# Searching sheets that contain germanium for a target ionisation energy

Among 10 sheets that contain germanium, one with an ionisation energy of 5.33 eV is sought. The tolerance is 0.06 eV. Candidates are calculated one after the other with HSE06@PBE in GPAW 26.7.0. The geometries were not relaxed in these runs. They had been relaxed with rev-vdW-DF2 before. The band gap of every candidate is known from earlier calculations. It is listed below.

```
candidate                  form  band gap (eV)
GeSnPCl                2 layers          1.425
Ge2Sb2Se5              2 layers          0.453
GePbS3                 2 layers          2.714
Ge2PBr                 2 layers          1.626
GeI2                   2 layers          2.739
GeSiO3             single layer          5.505
GeC                    3 layers          2.231
GeBi2Te4   parallel, Te over Te          1.294
GeBiSbTe4              2 layers          0.778
GeTe               single layer          0.486
```

Earlier results for sheets that contain germanium show a trend. Those with a larger band gap mostly have a higher ionisation energy. This guides the choice. The rule applies only to sheets that contain germanium.

The opening candidate is GeTe, with a result of 4.89 eV. This lies below the target. The search moves to a larger band gap. The candidate is GeSnPCl (1.425 eV), and it gives 5.80 eV. A linear estimate from the last two results points to a band gap near 0.940 eV. The closest candidate left is GeBiSbTe4, with 0.778 eV. Its result is 4.77 eV. The last two results define a straight line. It reaches the target at a band gap of roughly 1.130 eV. GeBi2Te4, at 1.294 eV, is the nearest remaining crystal. It yields 5.30 eV. Result for GeBi2Te4: 5.30 eV. It meets the target. The search needed four runs.